## Target energy above the bulk among single layers that contain sulfur

Target: energy above the bulk of 0.564 J/m² (tolerance 0.008 J/m²). Candidates: 13 single layers that contain sulfur. Method: PBE+D3(BJ), VASP, one candidate per run. The mean nearest-neighbour distance of each candidate is known from earlier calculations:

```
candidate,mean nearest-neighbour distance (Å)
VSn2Se5S,2.5065
TaWSeS3,2.4490
HfVS4,2.4181
FeS,2.1630
Hf4Te4SeS3,2.6608
NbPtSnS6,2.4295
Zr2TiSe3S3,2.5127
W2MoS6,2.4059
NbVS4,2.3930
Zr2TeSeS2,2.6310
ZrSnSe3S,2.6213
Hf3TeS5,2.5622
Hf3Te2SeS3,2.6284
```

For single layers that contain sulfur, earlier results indicate that the energy above the bulk is mostly lower where the mean nearest-neighbour distance is larger. Candidates are selected accordingly.

The search starts with Zr2TiSe3S3, which gives 0.452 J/m². The value is too low. NbVS4, whose mean nearest-neighbour distance is smaller at 2.3930 Å, is calculated next and gives 0.557 J/m². The result matches 0.564 J/m², so this crystal is the one sought. The search ends after two runs.